Finding the biaxial strain in the (0001) plane at which MoSiC2 (P6_3mc) reaches a given volume per atom

In this exercise we look for the biaxial strain in the (0001) plane at which MoSiC2 (P6_3mc) has a volume per atom of 11.67 Å³, within 0.02 Å³. The calculations are done with SevenNet-l3i5 in SevenNet 0.13.0. Only the settings -1, 0, +1 and +2 % are open to calculation, so the search proceeds over this list alone.

At 0 %, the starting point, the result is 11.54 Å³.

So far the value is too low. Since stretching a crystal usually gives it more volume, the next setting should lie on the side that corrects this, and we therefore try +1 %, which gives 11.67 Å³. That settles it: +1 % gives 11.67 Å³, which meets the target of 11.67 Å³ after two runs.